# On the effective electron mass of crystals that contain indium and the search for a target value

We search 10 crystals that contain indium for an effective electron mass of 0.099 mₑ, allowing a tolerance of 0.010 mₑ. Each candidate is treated individually with VASP 6.6.1 at the r2SCAN level. Previously calculated values of the band gap are available for all candidates and are reported in the table that follows.

```
candidate    structure  band gap (eV)
In5As2P3            C2           0.64
Y6ScInN8          P2/m           0.91
AlInO3        P6_3/mmc           3.01
MgAlInO4          Imma           3.38
ScInN2          Pmc2_1           2.10
In6TeSe2S12       I4/m           1.76
AlIn3Ag4Se8         C2           0.67
AlIn3Sb2As2         C2           0.49
Na3In2CoO6        C2/m           2.11
Sc7InN8           Cmmm           0.64
```

The choice of the next candidate is informed by earlier results for crystals that contain indium, in which the effective electron mass tends to be larger where the band gap is larger.

1. The initial candidate, Na3In2CoO6, returns an effective electron mass of 3.682 mₑ.
2. This result is too high, so a crystal with a smaller band gap is chosen next: AlIn3Sb2As2, with a band gap of 0.49 eV. It gives 0.036 mₑ.
3. The value lies below the target. The next candidate, In5As2P3, has a larger band gap of 0.64 eV and gives 0.046 mₑ.
4. This result is too low, so a crystal with a larger band gap is chosen next: AlIn3Ag4Se8, with a band gap of 0.67 eV. It gives 0.093 mₑ.

This identifies the crystal sought, and no further candidates need to be examined.